### Product of resistivity and mean free path of Ca2N (R-3m) and the pressure required for a given value

At what pressure does the product of resistivity and mean free path of Ca2N (R-3m) reach 30.7 ×10⁻¹⁶ Ω m², within 0.1 ×10⁻¹⁶ Ω m²? Calculations with PBEsol in the unnamed plane-wave code are used to answer this. The available runs are limited to the settings 0, 1, 2 and 3 GPa.

A first run at 0 GPa gives 31.5 ×10⁻¹⁶ Ω m². At the extreme setting used first, the value was too high. This leaves only the settings on one side to be tried. The run at 1 GPa gives 30.7 ×10⁻¹⁶ Ω m². The result meets the target within the tolerance, and the search stops here, after two runs.